At what biaxial strain in the (001) plane does the density of ZrHfSiGeO8 (I-4m2) reach 5.82 g/cm³ within 0.02 g/cm³? Runs with PBE in VASP 6.6.1 settle this. Calculations are available only at 0, +1.2, +2.4 and +3.6 %, so the answer must be chosen from these settings.

A first calculation at +3.6 % yields 5.69 g/cm³. Because stretching a crystal usually lowers its density, a value that is too low calls for a move to +2.4 %. That setting gives 5.78 g/cm³.

Moving on in the same direction to +1.2 % gives 5.88 g/cm³, since the previous step had not gone far enough. With 5.82 g/cm³ lying between the results for the adjacent settings +1.2 % and +2.4 %, and neither result within the tolerance, no setting qualifies. The result for +2.4 %, 5.78 g/cm³, is the closest. Linear interpolation suggests about +1.9 % as the setting that would reach the target.